# Finding the biaxial strain in the (001) plane that gives TaNb2CoRu8 (Cm) the density we want

We want the biaxial strain in the (001) plane at which the density of TaNb2CoRu8 (Cm) reaches 12.27 g/cm³, within 0.01 g/cm³, and we find it with PBEsol calculations in VASP 6.6.1. Here the calculations cover -1.5, -1, -0.5 and 0 % and no other settings.

At −1 %, our first calculation gives 12.35 g/cm³. Right now we are too high. Here the physics helps: stretching a crystal usually lowers its density. That points us to −0.5 %, which gives 12.27 g/cm³. That is within the tolerance, so we stop here after two runs.